Goal: among 12 crystals that contain nickel, find one with a maximum zone-centre phonon frequency without LO shift of 267.8 cm⁻¹, within 10.0 cm⁻¹. Maximum zone-centre phonon frequency without LO shift is calculated one candidate at a time with HSE06 in the unnamed plane-wave code.

Candidates with their known mean atomic mass:

| candidate | mean atomic mass (u) |
|---|---|
| BaZn2Ni (R3m) | 81.70 |
| NiSn (NiAs type) | 88.70 |
| Ba3Ni (Cmmm) | 117.67 |
| NiAu2Sn (P4/mmm) | 142.84 |
| Ti2NiW (P4/mmm) | 84.57 |
| ZrNi6Si4 (P-6m2) | 50.52 |
| Ni4Mo (I4/m) | 66.14 |
| TaNi6Si4 (P-6m2) | 58.68 |
| Al2CoNi (Heusler) | 42.90 |
| NiPd3Si8 (Pm-3m) | 50.22 |
| NiCuPdSn (Pmmm) | 86.84 |
| InNiCuPd (Pmmm) | 85.87 |

For crystals that contain nickel, a higher mean atomic mass has mostly gone with a lower maximum zone-centre phonon frequency without LO shift in earlier results. That trend steers the selection.

The first crystal calculated is Ti2NiW, with a maximum zone-centre phonon frequency without LO shift of 317.4 cm⁻¹.

Result too high. Next candidate NiSn, mean atomic mass 88.70 u, higher than before. Result 264.3 cm⁻¹.

This crystal is the one the search was looking for.